**A screen of crystals that contain titanium for a chosen elastic constant C11**

The task was to find a crystal with an elastic constant C11 of 281 GPa, within 10 GPa, among 15 crystals that contain titanium. Calculations used PBEsol in the unnamed plane-wave code, one crystal after another. Earlier calculations gave the formation energy of each candidate. The table lists them.

\begin{tabular}{lr}
\hline
candidate & formation energy (eV/atom) \\
\hline
TiGa2Ag (P4/mmm) & -0.334 \\
TiNb3 (P4/mmm) & 0.027 \\
TiAlN (I-4m2) & -0.865 \\
TiTaGe2 (R-3m) & -0.273 \\
Hf2TiC3 (I4/mmm) & -0.928 \\
HfTi2N2O (I4mm) & -2.069 \\
TiAlMo2C2 (P6\_3/mmc) & -0.539 \\
TiTaN2 (P-6m2) & -1.572 \\
ZrTi2NbN4 (P4/mmm) & -1.692 \\
SrZrTi2O6 (P4/mmm) & -2.881 \\
TiVSi (P4/nmm) & -0.443 \\
Ti3Ru2Mo (P4/mmm) & -0.530 \\
TiMoGe (P-62m) & -0.459 \\
Ti4Al3 (P6/mmm) & -0.365 \\
Ti3W5 (Im-3m) & -0.001 \\
\hline
\end{tabular}

We relied on a trend seen in crystals that contain titanium. Where the formation energy was higher, the elastic constant C11 was mostly lower. The next candidate was picked on that basis. A first calculation on TiAlMo2C2 gave an elastic constant C11 of 411 GPa. That was too high. So a crystal with a higher formation energy came next: TiNb3, with 0.027 eV/atom. It gave 225 GPa. We drew a straight line through the last two results. It reached the target at a formation energy of about -0.143 eV/atom. The closest remaining candidate was TiTaGe2 (-0.273 eV/atom). It gave 211 GPa. TiTaGe2 did not follow the rule. Its result moved away from the target. Formation energy alone did not decide the outcome. We continued. Since the value falls short of the target, the search moves to a lower formation energy and takes TiMoGe (-0.459 eV/atom). Its result is 282 GPa. TiMoGe gave 282 GPa. That met the target of 281 GPa, after four runs.